Which pressure gives CdSe (zinc blende) a density of 6.314 g/cm³? We accept results within 0.040 g/cm³. The calculations use LAMMPS with Stillinger-Weber. Only a fixed set of settings can be used. These are 0, 2, 4, 6 and 8 GPa.

We begin with 2 GPa and obtain 5.948 g/cm³.
So far the result is too low. Because pressure raises the density, the next setting is 4 GPa. It gives 6.143 g/cm³.
A straight line through the last two runs reaches the target at about 5.8 GPa. The nearest available setting is 6 GPa. It gives 6.327 g/cm³.
This meets the target. The search is over after three runs.